Searching among crystals that contain iodine for a chosen density of states near the Fermi level

Which of these 13 crystals that contain iodine has a density of states near the Fermi level of 0.822 states/eV per atom, within 0.030 states/eV per atom? To find out, we calculate the density of states near the Fermi level candidate by candidate, with r2SCAN+D3(BJ) in VASP. The following table shows the mean atomic mass for all candidates, taken as known.

| candidate | structure | mean atomic mass (u) |
|---|---|---|
| Zr2P3I3 | Pm | 82.01 |
| Hf2P3I3 | Pm | 103.83 |
| YI | P-3m1 | 107.90 |
| TiSiP2I2 | Pm | 65.28 |
| AlAuIN | R3m | 91.21 |
| BiI | CsCl type | 167.94 |
| BiI | rock salt | 167.94 |
| NbAlAs2I2 | P2/m | 87.26 |
| PbI4 | P-43m | 142.96 |
| BiI2 | I4/mmm | 154.26 |
| LaI2 | I4/mmm | 130.90 |
| YCI | C2/m | 75.94 |
| MoPI | P6_3mc | 84.61 |

In earlier results for crystals that contain iodine, crystals whose mean atomic mass is higher mostly have a density of states near the Fermi level that is higher. This gives us a reasonable order in which to try the candidates. The calculation for YCI comes first and gives 0.298 states/eV per atom. The result is below the target. We therefore choose a candidate with a higher mean atomic mass, namely LaI2 at 130.90 u, and obtain 0.375 states/eV per atom. This is too low, so we turn to a crystal with a higher mean atomic mass: BiI (CsCl type), whose mean atomic mass is 167.94 u. It gives 0.828 states/eV per atom. With this, the target of 0.822 states/eV per atom is met, and the search among the crystals ends.